The goal is the strain along a shortest lattice vector under uniaxial stress that brings the minimum direct gap of AlBN2 (single layer) to 4.034 eV, within 0.020 eV. We calculate with rSCAN in VASP. Runs exist only at the following settings: 0, +1.5, +3 and +6 %.

We start at 0 % and obtain 3.845 eV. The search opens at the extreme setting, and the result falls short of the target. Settings on one side are all that is left, and the next run, at +3 %, yields 4.206 eV. The last two runs, joined by a straight line, point to about +1.6 %. The closest available setting, +1.5 %, gives 4.038 eV. With this result inside the tolerance, the search is complete.